The question considered here is which biaxial strain in the (0001) plane gives YTe (WC type) a volume per atom of 30.4 Å³, to within 0.1 Å³. It is answered with SCAN calculations carried out in VASP. The set of settings at which calculations were possible is limited to 0, +0.75, +1.5 and +2.25 %.

At 0 %, the initial run yields 29.5 Å³. The search has so far produced a value that is too low. As stretching a crystal usually gives it more volume, the next run is made at +1.5 %, which returns 30.1 Å³. A straight line through the preceding two runs meets the target at approximately +2.25 %. Since +2.25 % is the nearest setting available, the calculation is made there, giving 30.4 Å³. This lies within the tolerance around the target of 30.4 Å³, and the search ends after three runs.

All of the calculations mentioned in the preceding paragraphs are summarised below in chronological order.

\begin{tabular}{lr}
\hline
strain (\%) & volume per atom (Å³) \\
\hline
0 & 29.5 \\
1.5 & 30.1 \\
2.25 & 30.4 \\
\hline
\end{tabular}